Which of the crystals of space group P-3m1 that contain sulfur reaches a wanted Debye temperature

I look among 11 crystals of space group P-3m1 that contain sulfur for one with a Debye temperature of 222 K within 5 K, calculating each candidate in turn with PET-OMat-S in UPET 0.3.1.

I already have the mean atomic mass for every candidate, as listed here.

| candidate | mean atomic mass (u) |
|---|---|
| NaIrS2 | 70 |
| Ge3SeS2 | 60 |
| MgCd2Se2S | 73 |
| MgPb2S3 | 89 |
| Sr2MgS3 | 49 |
| Sr3SeS2 | 68 |
| Sn3SeS2 | 83 |
| MgPb2Se2S | 105 |
| Pb3SeS2 | 127 |
| Ca3SeS2 | 44 |
| LiCu4S4 | 43 |

My choice was guided by earlier results for crystals of space group P-3m1 that contain sulfur. In these, a higher mean atomic mass mostly comes with a lower Debye temperature.

Ca3SeS2 comes first, and its Debye temperature is 395 K. To bring the value down, I pick Pb3SeS2, with a higher mean atomic mass (127 u), and get 199 K. To bring the value up, I pick MgPb2Se2S, with a lower mean atomic mass (105 u), and get 221 K. This crystal meets the target of 222 K, which ends the search.